Al4Ga2AsP5 (Cm): which biaxial strain in the (001) plane gives a volume per atom of 20.549 Å³, to within 0.040 Å³? Calculations with PET-OMAD-S+D3(BJ) in UPET should answer this. Calculations are limited to the settings 0, +1, +2 and +3 %.

Run 1, at 0 %, gives 20.192 Å³.

+2 % next, because the value is too low and stretching a crystal usually gives it more volume. Result: 20.633 Å³.

Since 0 % and +2 % bracket the target, tried +1 %, which lies between them. It gives 20.411 Å³.

Search ended without a match. The target (20.549 Å³) falls between the results for +1 % and +2 %, which are adjacent settings, yet both are outside tolerance. +2 % comes nearest with 20.633 Å³. Linear interpolation puts the target at roughly +1.6 %.